This part records a search among 11 films that contain gallium for a minimum direct gap of 1.230 eV, within 0.050 eV. Each candidate was calculated on its own with PBE in VASP.

Here are the candidates with their mean nearest-neighbour distance, as found in earlier calculations:

```
candidate	crystal structure	film	mean nearest-neighbour distance (Å)
Ga2In3Sb2As3(11-20)	R3m	6.6 Å	2.6164
Al2GaInN4(010)	Cm	8.1 Å	1.9020
Ga2SbAs(010)	Pmc2_1	14.6 Å	2.5455
Ga2O3(10-11)	R-3c	8.4 Å	1.8670
InGaZnO4(11-20)	R3m	6.7 Å	1.9614
AlGa2Sb2As(100)	Imm2	4.3 Å	2.5481
Ga2AsP(100)	Pmn2_1	7.9 Å	2.3763
Ga2In2AsPN2(11-20)	–	8 Å, P at the surface	2.0849
Ga4SbAs2P(010)	Cm	6.2 Å	2.4538
GaIn2AsP2(100)	Imm2	8.3 Å	2.4562
Ga6As5P(010)	Cm	12.1 Å	2.4355
```

For films that contain gallium, the earlier data suggest a pattern: the mean nearest-neighbour distance and the minimum direct gap mostly move in opposite directions. So when I needed a smaller minimum direct gap, I looked at candidates with a larger mean nearest-neighbour distance.

The search began with Ga2AsP(100), which gave a minimum direct gap of 1.756 eV.

The result was above the target, so the next run was Ga2In3Sb2As3(11-20), with its larger mean nearest-neighbour distance of 2.6164 Å. It gave 0.652 eV.

From a linear estimate through the last two results, the target lies near a mean nearest-neighbour distance of 2.4907 Å. The closest remaining candidate is GaIn2AsP2(100), at 2.4562 Å. It gave 1.232 eV.

That matches the target of 1.230 eV within the tolerance, which makes this crystal the one sought. The search took three runs.